Search among crystals that contain gallium by mean nearest-neighbour distance

Which of 15 crystals that contain gallium has a mean nearest-neighbour distance of 2.1348 Å, within 0.0300 Å, is determined by calculating the mean nearest-neighbour distance for one candidate at a time with PET-OMat-S in UPET 0.3.1.

Each candidate is listed below with its known mean atomic mass.

<table>
<tr><th>candidate</th><th>structure</th><th>mean atomic mass (u)</th></tr>
<tr><td>Y2Sc2GaIn2N7</td><td>Imm2</td><td>47.51</td></tr>
<tr><td>GaInCu2S4</td><td>I-4</td><td>54.98</td></tr>
<tr><td>Ga8AgPt</td><td>C222</td><td>86.07</td></tr>
<tr><td>Ca3Ga8</td><td>Immm</td><td>61.64</td></tr>
<tr><td>AlGaIn6N8</td><td>P3m1</td><td>56.11</td></tr>
<tr><td>AlGaIn2As3P</td><td>Cm</td><td>72.76</td></tr>
<tr><td>AlGa3SbAsP2</td><td>Pmm2</td><td>61.85</td></tr>
<tr><td>GaGe2SbTe5</td><td>Cm</td><td>108.30</td></tr>
<tr><td>Al2GaInN4</td><td>Pm</td><td>36.82</td></tr>
<tr><td>GaCuSiSe4</td><td>I-4</td><td>68.18</td></tr>
<tr><td>AlGaIn2AsN3</td><td>Cm</td><td>55.41</td></tr>
<tr><td>Ga2Fe3Co3C</td><td>P4mm</td><td>55.09</td></tr>
<tr><td>GaAuSe2</td><td>P-3m1</td><td>106.16</td></tr>
<tr><td>Sc2AlGaN4</td><td>P-1</td><td>30.33</td></tr>
<tr><td>SrLi2Ga</td><td>R-3m</td><td>42.81</td></tr>
</table>

The choice is guided by earlier results for crystals that contain gallium, in which a higher mean atomic mass mostly came with a larger mean nearest-neighbour distance.

1. The mean nearest-neighbour distance of AlGa3SbAsP2, taken first, comes out as 2.4542 Å.
2. A lower mean atomic mass is sought because the last value is too high. The candidate SrLi2Ga (42.81 u) is taken and gives 2.8455 Å.
3. The result for SrLi2Ga moved away from the target, against the rule of thumb, so the mean atomic mass is not all that counts. The search is continued. With the result too high, Sc2AlGaN4 is calculated next, as its mean atomic mass of 30.33 u is lower. The value obtained is 2.1180 Å.

This crystal is therefore the one sought, and the search ends after three runs.